## Tuning the density of states near the Fermi level of Sr2MoO4 (I4/mmm) by biaxial strain in the (001) plane

Calculations with vdW-DF, done in SIESTA 5.4.2, are used to find the biaxial strain in the (001) plane at which the density of states near the Fermi level of Sr2MoO4 (I4/mmm) comes to 0.35 states/eV per atom, within a tolerance of 0.01 states/eV per atom. These calculations start from structures that had already been relaxed with PBEsol. For reference, the available settings are -3, -1.5, 0, +1.5 and +3 %, and no others.

At -1.5 %, the first calculation yields 0.29 states/eV per atom. Since the result is too low and the direction is not yet known, the next run is at 0 %. It yields 0.35 states/eV per atom. This lies within the tolerance, so the search ends after two runs.